### AlB5N6 (R3): lattice parameter a controlled by pressure

Calculations with PBEsol, carried out in VASP, are used to find the pressure that brings the lattice parameter a of AlB5N6 (R3) to 4.566 Å, within 0.001 Å. Calculations are available only at the following settings: 0, 2, 4 and 6 GPa.

A first calculation at 2 GPa returns 4.583 Å.

So far the result is too high, and pressure usually shortens the lattice parameters. The search therefore moves to 4 GPa, which gives 4.575 Å.

A straight line through the last two runs reaches the target at about 6.3 GPa. The nearest available setting is 6 GPa, which gives 4.566 Å.

Here the result is close enough to 4.566 Å to fall within the tolerance, which ends the search.